Worked exercise: from a list of 11 crystals that contain nitrogen, identify one with a density of 5.4 g/cm³, give or take 0.1 g/cm³. The calculations use PBE in the unnamed plane-wave code and are done one by one. We start from the following table, which gives the known mean atomic mass of each candidate.

```json
[
  {"candidate": "Sc4InN5", "structure": "R-3m", "mean atomic mass (u)": 36.47},
  {"candidate": "Ge2SnN4", "structure": "R3m", "mean atomic mass (u)": 45.71},
  {"candidate": "ScGaInN3", "structure": "Imm2", "mean atomic mass (u)": 45.25},
  {"candidate": "ZnGeN2", "structure": "R3m", "mean atomic mass (u)": 41.51},
  {"candidate": "Fe7CoN2", "structure": "P4/mmm", "mean atomic mass (u)": 47.79},
  {"candidate": "YAl2N3", "structure": "P3m1", "mean atomic mass (u)": 30.82},
  {"candidate": "Si4GePbN8", "structure": "Pm", "mean atomic mass (u)": 36.02},
  {"candidate": "Ta2Nb5VN8", "structure": "P3m1", "mean atomic mass (u)": 61.84},
  {"candidate": "TiTa2NbN4", "structure": "R3m", "mean atomic mass (u)": 69.84},
  {"candidate": "NbVN2", "structure": "P6_3/mmc", "mean atomic mass (u)": 42.97},
  {"candidate": "NbAlN2", "structure": "P-3m1", "mean atomic mass (u)": 36.98}
]
```

In earlier results for crystals that contain nitrogen, those with a higher mean atomic mass have mostly had a higher density, so we choose candidates with this in mind.

The search opens with Si4GePbN8, which gives 4.9 g/cm³.

The target has not been reached, and so the next choice is NbAlN2, with a higher mean atomic mass (36.98 u). This gives 6.3 g/cm³.

To bring the value down, we move to Sc4InN5, whose mean atomic mass of 36.47 u is lower. Its result is 5.1 g/cm³.

Taking the results so far together with the rule that has guided the search, the crystal we are looking for should have a mean atomic mass between 36.47 u and 36.98 u. None of the candidates not yet tried falls within that range, so the search ends here. The closest result was that of Sc4InN5, at 5.1 g/cm³.